Target: maximum zone-centre phonon frequency without LO shift of 470.6 cm⁻¹ ± 20.0 cm⁻¹ among 8 crystals with the cubic perovskite structure. Candidates are calculated one by one with PET-OMAD-S in UPET. The table lists the volume per atom of each candidate, taken from earlier calculations.

\begin{tabular}{lr}
\hline
candidate & volume per atom (Å³) \\
\hline
CsBiO3 & 16.1 \\
KPbCl3 & 35.1 \\
TlPbI3 & 47.0 \\
MgTlH3 & 12.6 \\
BaTiO3 & 12.6 \\
PbZrO3 & 14.2 \\
CsCdF3 & 17.8 \\
KNbO3 & 12.7 \\
\hline
\end{tabular}

Earlier results for crystals with the cubic perovskite structure show that those with a larger volume per atom mostly have a lower maximum zone-centre phonon frequency without LO shift. This guides the choice of the next candidate.

First candidate: KPbCl3, maximum zone-centre phonon frequency without LO shift 145.2 cm⁻¹. To bring the value up, CsBiO3 is chosen for its smaller volume per atom (16.1 Å³). Result: 417.9 cm⁻¹. Too low. KNbO3, whose volume per atom is 12.7 Å³, is smaller in volume per atom and gives 472.2 cm⁻¹. This crystal meets the target within the tolerance. The search stops here.